## Finding a crystal with a set ionisation energy among films that contain aluminium

We search 12 films that contain aluminium for an ionisation energy of 6.006 eV within 0.060 eV, calculating each candidate separately with PBEsol in SIESTA. A prior relaxation with PBE provides the crystal structures for these calculations. The table below shows the band gap of each candidate, as found in earlier calculations.

```
candidate          crystal structure                    film  band gap (eV)
AlGa2Sb3(11-20)                 P3m1                   8.8 Å            0.8
Al2In3As4P(11-20)                R3m                   4.2 Å            1.8
Al6Sb2AsP3(100)                   C2                  12.3 Å            0.8
Y2Sc4Al3N9(10-10)                  –   8 Å, Y at the surface            0.4
AlIn4SbP4(010)                    Cm                   4.2 Å            1.8
AlInCdO4(11-20)                  R3m                   6.7 Å            1.2
Al5As2P3(100)                      –  8 Å, As at the surface            1.3
GaAlN2(11-20)                   P3m1                   6.3 Å            2.2
AlGa2As3(11-20)                 P3m1                   4.1 Å            1.8
ScAl2P3(11-20)                 P-6m2                   3.6 Å            0.5
GaAlP2(11-20)                   P3m1                   5.8 Å            1.1
ScAl3O6(10-10)                 P-3m1                   5.4 Å            3.0
```

Among films that contain aluminium, a larger band gap mostly goes with a higher ionisation energy, according to earlier results. The search uses this to pick candidates.

The search begins with GaAlP2(11-20), which gives 5.653 eV. That is too low, so the next candidate has a larger band gap: AlInCdO4(11-20), at 1.2 eV. It gives 6.014 eV. This is the crystal the search looks for, so the search stops.